The question is at which share of As replaced by Sb the volume per atom of Mg3As2 (Pn-3m) reaches 26.5 Å³, within 0.3 Å³. I answered it with calculations using r2SCAN in the unnamed plane-wave code. As for the grid, it covers 0, 25, 50, 75 and 100 % and nothing in between, since no other settings could be run.

Starting at 0 %, the result is 23.4 Å³. With the first run at the end of the range already too low, the search could only move one way. Running 50 % gave 26.0 Å³.

Still short of the target after a step the right way, so the run goes on to 75 %. It gives 27.4 Å³. Since 50 % and 75 % are adjacent settings and their results straddle 26.5 Å³ without either landing within tolerance, there is nothing more to try. The nearest is 50 %, giving 26.0 Å³. Drawing a straight line between the two gives about 59 %.